### Target minimum optical phonon frequency of MoS2 (single layer) by varying the biaxial strain in its plane

Question: which biaxial strain in its plane gives MoS2 (single layer) a minimum optical phonon frequency of 275 cm⁻¹, to within 1 cm⁻¹? Runs with SIESTA 5.4.2 at the PBE level settle it. The possible settings are 0, +1.5, +3 and +4.5 %, and no others.

The run at +4.5 % comes first and gives 258 cm⁻¹.

With the first run at an extreme setting and its value too low, the search can only continue to one side. +3 % gives 265 cm⁻¹.

A linear estimate from the last two runs puts the target at about +0.9 %, so we run the closest setting, +1.5 %, and get 271 cm⁻¹.

From a straight line through the last two runs, the estimate is +0.5 %. The run at 0 %, nearest to it, gives 275 cm⁻¹.

That matches 275 cm⁻¹ within tolerance, so the search stops here, after four runs.